We want the share of Ag replaced by Pd at which Ag (fcc) has a maximum zone-centre vibration frequency of 198 cm⁻¹, give or take 2 cm⁻¹, and find it with EAM in LAMMPS 22 Jul 2025. We can run calculations at 0, 25, 50, 75 and 100 % and at no other settings.

A first calculation at 75 % yields 206 cm⁻¹.

This is above the target. With only one point, the direction is not yet clear, so we try 25 % next, which gives 186 cm⁻¹.

A straight line through the last two runs reaches the target at about 55 %. The nearest available setting is 50 %, which gives 197 cm⁻¹.

That is close enough to the target of 198 cm⁻¹, and the search stops after three runs.